Aim of this series: the strain along [010] under uniaxial stress giving W4SeS7 (Pm) a uniaxial stress of −1.994 GPa within 0.200 GPa, found from runs with PET-MAD-S 1.6+D3(BJ) in UPET. We could run the calculations at -1, -0.5, +0.5 and +1 %, and at no other settings.

The first run, at −0.5 %, gave −0.913 GPa. Result too high. Because more stretching needs more tensile stress, the search moved to −1 %, which returned −2.105 GPa. The result lay within the tolerance, so the search stopped there. Interpolated between runs: exactly −1.994 GPa at about −0.953 %.